## Selecting a crystal from the films that contain indium by its ionisation energy

We sought which of 13 films that contain indium has an ionisation energy of 4.71 eV, within 0.09 eV, calculating the ionisation energy one candidate at a time with LDA in SIESTA. All calculations were carried out on structures that had been relaxed beforehand using PBE.

The band gap of each candidate is known from earlier calculations and is listed in the following table.

```
candidate        crystal structure                    film  band gap (eV)
AlGaInAs3(010)                Imm2                   6.2 Å           0.31
InAlSb2(11-20)                 R3m                   9.1 Å           0.88
Na2InCuP2(001)                   –  7 Å, Na at the surface           0.17
GaIn2As3(11-20)               P3m1                   8.5 Å           0.87
Li2InCuP2(001)                   –  7 Å, Li at the surface           0.63
MgGaInO4(11-20)                R3m                   8.5 Å           1.54
Al2InSb3(11-20)               P3m1                   9.0 Å           0.85
Al2GaInN4(010)                  Cm                   4.9 Å           0.95
AlGaInP3(11-20)               P3m1                   4.0 Å           1.98
Y2ScInN4(100)               I4/mmm                   9.5 Å           0.32
InSb(11-20)               wurtzite                   9.4 Å           0.92
Sc2InN3(001)                  Immm                  14.5 Å           0.31
GaIn5As6(010)                   Cm                  13.0 Å           0.44
```

In earlier results for films that contain indium, crystals with a larger band gap mostly had a higher ionisation energy as well, which guides the selection here.

The first candidate is Al2GaInN4(010), with a calculated ionisation energy of 5.53 eV. As the result is too high, Li2InCuP2(001) was taken next because of its smaller band gap, 0.63 eV, and it gives 3.46 eV. On a linear estimate, the target should be met at a band gap near 0.82 eV. Al2InSb3(11-20), with a band gap of 0.85 eV, is the nearest of the remaining crystals and gives 4.85 eV. The search therefore concludes without finding a suitable crystal. According to the guiding rule and the values obtained so far, the band gap of the wanted crystal should lie between 0.63 eV and 0.85 eV, but every untried candidate lies outside this window. The nearest value, 4.85 eV, was found for Al2InSb3(11-20).